**Finding the pressure at which GeBi2Te2S2 (I-4m2) has the desired mean nearest-neighbour distance**

At what pressure does the mean nearest-neighbour distance of GeBi2Te2S2 (I-4m2) reach 2.7831 Å, within 0.0050 Å? This is determined by calculations with r2SCAN in GPAW 26.7.0. Only the settings 0, 2, 4, 6 and 8 GPa are available for runs.

The first run, at 0 GPa, gives 2.8819 Å.

It is known that pressure usually brings the atoms closer together. With the current value too high, this points to 2 GPa as the next setting, which gives 2.8498 Å.

A straight line through the last two runs reaches the target at about 6.2 GPa. The nearest setting available is 6 GPa, which gives 2.8046 Å.

Drawing a straight line through the last two results places the target at about 7.9 GPa. The run is made at 8 GPa, the nearest setting, and gives 2.7864 Å.

This is within the tolerance, and the search ends here.

A summary of the runs, in the sequence in which they were made, is given below.

```
pressure (GPa),mean nearest-neighbour distance (Å)
0,2.8819
2,2.8498
6,2.8046
8,2.7864
```